A worked example: biaxial strain in the (0001) plane and the density of MnFe2 (CdI2 type)

For MnFe2 (CdI2 type), we look for the biaxial strain in the (0001) plane that gives a density of 9.8 g/cm³ (within 0.1 g/cm³). Calculations with r2SCAN in VASP will tell us. The available settings are -4.5, -3, -1.5 and 0 %. No values in between can be computed here.

First try: 0 %. This gives 9.1 g/cm³. We are too low at the moment. Recall that stretching a crystal usually lowers its density. This points us to -3 %, which gives 9.6 g/cm³. From a straight line through the last two results, we expect the target near -4.2 %. The nearest setting on offer is -4.5 %. There we get 9.8 g/cm³. This is within the tolerance, and the search ends. In total we made three runs.